We calculate the band gap of 8 crystals of space group I-43d with LDA in CP2K, one candidate at a time, until one comes within 0.1 eV of 2.4 eV. Each candidate's mean nearest-neighbour distance is known from previous calculations and is listed below.

| candidate | mean nearest-neighbour distance (Å) |
|---|---|
| Zr3N4 | 2.0505 |
| Ga | 2.7704 |
| Si3Bi4O12 | 1.7458 |
| Sn3N4 | 2.0200 |
| Ge3N4 | 1.8246 |
| In4Si3O12 | 1.7393 |
| Si3N4 | 1.7353 |
| Si3Sb4O12 | 1.7170 |

For crystals of space group I-43d, earlier calculations suggest that as mean nearest-neighbour distance rises, band gap tends to fall. The choice of the next candidate follows this trend.

For Si3Sb4O12, the first candidate, we get 3.8 eV. Above target. Going to a larger mean nearest-neighbour distance, we calculate Sn3N4 (2.0200 Å) and get 0.6 eV. A straight line through the last two results puts the target at a mean nearest-neighbour distance of about 1.8496 Å. Of the candidates left, Ge3N4 comes nearest with 1.8246 Å, and it gives 2.4 eV. That matches 2.4 eV within the tolerance, so this crystal is the one, found after three runs.